## Screening crystals that contain tin for a chosen maximum atomic spin moment

Using PBEsol in VASP 6.6.1, we calculate the maximum atomic spin moment of 12 crystals that contain tin one at a time until we find one that reaches 0.69 μB within 0.10 μB.

The table below gives the volume per atom of every candidate, taken from earlier calculations.

| candidate | structure | volume per atom (Å³) |
|---|---|---|
| ZrCo2SnH6 | Amm2 | 8.4 |
| MgCuGeSnO6 | R3 | 10.5 |
| Ti3Fe3Sn2 | P-6m2 | 15.4 |
| KLaRuSnO6 | F-43m | 12.6 |
| NbFe6Sn6 | P6/mmm | 16.1 |
| NdAuSn | P6_3mc | 24.2 |
| Co5AuSn2 | Amm2 | 13.3 |
| HfMn6Sn6 | P6/mmm | 16.6 |
| Cu2SnO4 | Pbam | 11.0 |
| BaFeSn2O6 | P4/mmm | 13.3 |
| VCo2Sn | Heusler | 13.1 |
| ScMn6Si3Sn3 | P-6m2 | 14.7 |

Since earlier results for crystals that contain tin mostly pair a larger volume per atom with a larger maximum atomic spin moment, we can use the volume per atom to steer the search among these candidates.

For the first candidate, NdAuSn, the maximum atomic spin moment comes to 3.06 μB.

As the last result is too high, we pick ScMn6Si3Sn3, whose volume per atom of 14.7 Å³ is smaller, and find 2.05 μB.

Since the result is too high, ZrCo2SnH6 comes next. Its volume per atom of 8.4 Å³ is smaller. The calculation gives 0.33 μB.

If we draw a straight line through the last two results, the target falls at a volume per atom of roughly 9.7 Å³. The closest remaining candidate is MgCuGeSnO6, at 10.5 Å³, which yields 0.62 μB.

With this result inside the tolerance, we have found the crystal we were looking for.